Our task is to find the strain along [0001] under uniaxial stress at which InP (wurtzite) has a band gap of 1.267 eV, within 0.020 eV. We shall do this by running HSE06@PBE calculations in GPAW 26.7.0. A separate method, r2SCAN, was used to relax the crystal structures before these calculations were run. Each calculation has to use one of the settings listed here: -1, 0, +1 and +2 %.

Our first calculation is at -1 %. The result is 1.375 eV. Our first run sat at one end of the range of settings, and the value it gave was too high. The only way forward is towards the other end, so we try +1 % next and obtain 1.217 eV. Using a linear estimate based on the last two runs, the target should lie at about +0.4 %. We try 0 %, the nearest available setting, which gives 1.299 eV. The search stops here without a setting that works. For 0 % and +1 %, which sit side by side among the available settings, the results lie either side of 1.267 eV but both fall outside the tolerance. The better of the two is 0 %, at 1.299 eV. A straight line between them crosses the target at about +0.4 %.